### Searching crystals that contain gallium for a wanted minimum direct gap

Among 13 crystals that contain gallium, we look for one whose minimum direct gap comes to 3.28 eV, with a tolerance of 0.10 eV. We compute the minimum direct gap candidate by candidate, using r2SCAN in VASP. We first relax all structures with PBE and then carry out the calculations on them. The table below lists the known mean atomic mass of each candidate.

| candidate | structure | mean atomic mass (u) |
|---|---|---|
| Al2Ga2InSb5 | R3m | 91.70 |
| Ga3In5N8 | P-4 | 55.96 |
| Al2Ga2BP5 | R3m | 35.91 |
| Al2GaB2N5 | R3m | 21.53 |
| AlGaTeO6 | P-42_1m | 35.59 |
| GaInO3 | R3c | 46.51 |
| Ga2In3P5 | I-4m2 | 63.88 |
| Al2GaInO6 | Cm | 33.45 |
| GaIn2P3 | Imm2 | 65.38 |
| GaBiO4 | P3_121 | 57.12 |
| GaIn2AsP2 | P3m1 | 72.71 |
| GaInO3 | R-3c | 46.51 |
| Ga4SbAs3 | P-43m | 78.18 |

The choice follows a trend from earlier results. In crystals that contain gallium, the minimum direct gap is mostly smaller when the mean atomic mass is higher.

We begin the search with GaInO3 (R3c). Its minimum direct gap comes out as 2.20 eV. Since the last value is too low, the next candidate is Al2GaInO6, with a lower mean atomic mass of 33.45 u. We obtain 3.28 eV. That is close enough to 3.28 eV, and the search ends with this crystal.